We want to find the thickness of a hydrogen-capped film with (110) faces at which SiC (zinc blende) has an electron affinity of 2.73 eV, give or take 0.05 eV. The runs use HSE06 in VASP. We started from structures that had been relaxed with PBE. Calculations are possible at 4.6, 9.3, 13.9 and 18.6 Å, and at no other settings.

Our first setting is 18.6 Å, which gives 3.17 eV. With the first run at the end of the range already too high, every remaining candidate lies on one side. The workflow picks 13.9 Å and obtains 3.10 eV. That moved in the right direction, though not far enough. The next run is at 4.6 Å, further on, and gives 2.16 eV. The results at 4.6 Å and 13.9 Å lie on either side of the target. A run at 9.3 Å, between them, gives 2.75 eV. This meets the target within the tolerance. The search took four runs in total.